Which of these 10 films with (11-20) faces that contain sulfur has an ionisation energy of 5.86 eV, give or take 0.06 eV? We go through them one by one, computing the ionisation energy with PBE in SIESTA.

From earlier calculations we already know the band gap of each candidate, which is listed here:

| candidate | crystal structure | film | band gap (eV) |
|---|---|---|---|
| KCrS2(11-20) | R-3m | 7.2 Å | 0.2 |
| PtTeS(11-20) | P3m1 | 3.8 Å | 0.7 |
| CdS(11-20) | wurtzite | 8.4 Å | 2.0 |
| Pb5SeS4(11-20) | R-3m | 4.3 Å | 1.7 |
| CdPb3S4(11-20) | R-3m | 6.2 Å | 0.4 |
| Cd5Se2S3(11-20) | R-3m | 4.0 Å | 1.2 |
| MgZn2CdS4(11-20) | P3m1 | 7.9 Å | 2.6 |
| Hg5Te2Se2S(11-20) | R3m | 9.0 Å | 1.0 |
| Mg2SeS(11-20) | P3m1 | 4.1 Å | 3.5 |
| CdZnS2(11-20) | R3m | 5.9 Å | 2.2 |

So, going by earlier results for films with (11-20) faces that contain sulfur, a larger band gap mostly means a higher ionisation energy, and that is how the candidate is chosen. The first candidate is KCrS2(11-20), with an ionisation energy of 3.11 eV. The value is too low. The next choice is therefore Mg2SeS(11-20), which has a larger band gap of 3.5 eV, and its result is 6.32 eV. We're above the target, so we pick MgZn2CdS4(11-20), whose band gap of 2.6 eV is smaller. That gives 6.15 eV. A straight line through the last two results puts the target at a band gap of about 1.1 eV. Among the candidates left, Cd5Se2S3(11-20) comes nearest with 1.2 eV, and it gives 5.23 eV. The linear estimate from the last two results is a band gap of about 2.2 eV. Of those left, CdZnS2(11-20) is nearest, with 2.2 eV, and it comes out at 5.83 eV. So this is the crystal we were looking for.